## Band gap of Sr2MnGeO6 (P-3m1) as a function of pressure

The aim is to set the pressure so that Sr2MnGeO6 (P-3m1) reaches a band gap of 1.286 eV, to within 0.005 eV. Calculations with PBEsol in the unnamed code are used for this. Only a fixed set of settings is allowed: 0, 1.5, 3, 4.5 and 6 GPa.

Run one, at 0 GPa, returns 1.310 eV.

Starting at an extreme setting gave a value that was too high. Only one direction is now open. The next run uses 3 GPa and returns 1.262 eV.

A straight line through the last two runs reaches the target at about 1.5 GPa. The nearest setting available is 1.5 GPa. It gives 1.286 eV.

That lies within the tolerance. The search is complete after three runs.